Target work function within films with (11-20) faces that contain phosphorus

The target is a work function of 4.00 eV, within 0.05 eV. The candidates are 17 films with (11-20) faces that contain phosphorus. One candidate at a time is calculated with PBEsol in Quantum ESPRESSO. The table below lists one value per candidate. That value is the mean nearest-neighbour distance, taken from earlier calculations.

```
candidate         crystal structure                    film  mean nearest-neighbour distance (Å)
W3P2N(11-20)                      –  10 Å, N at the surface                                 2.27
Nb2PC(11-20)               P6_3/mmc                   8.2 Å                                 2.23
In2AsP(11-20)                  R-3m                   3.9 Å                                 2.56
In2SbP(11-20)                  R-3m                   5.9 Å                                 2.71
B5Sb2AsP2(11-20)                R3m                   5.2 Å                                 1.99
Al2PN(11-20)                   R-3m                   9.4 Å                                 2.03
V2PC(11-20)                P6_3/mmc                   4.6 Å                                 2.07
CaIn2P2(11-20)             P6_3/mmc                   6.0 Å                                 2.56
TiP(11-20)                 P6_3/mmc                   5.2 Å                                 2.35
TaP(11-20)                  WC type                  13.1 Å                                 2.49
BiP(11-20)                      R3m                   8.1 Å                                 2.69
W3P2C(11-20)                      –  10 Å, C at the surface                                 2.28
WP(11-20)                   WC type                   8.0 Å                                 2.41
Co2PBr(11-20)                 P-6m2                   4.8 Å                                 2.19
ZrMoP2(11-20)                 P-6m2                   9.9 Å                                 2.45
CdSiP2(11-20)                   R3m                   5.9 Å                                 2.28
NiMoP2(11-20)              P6_3/mmc                   8.3 Å                                 2.26
```

For films with (11-20) faces that contain phosphorus, the mean nearest-neighbour distance and the work function tend to move in opposite directions. A larger mean nearest-neighbour distance usually means a smaller work function. The search uses this pattern.

1. The first candidate is B5Sb2AsP2(11-20). Its work function comes out as 5.28 eV.
2. The value is too high. The search moves to a larger mean nearest-neighbour distance. For BiP(11-20), with 2.69 Å, the result is 3.99 eV.

This result meets the target of 4.00 eV. The search ends with this crystal.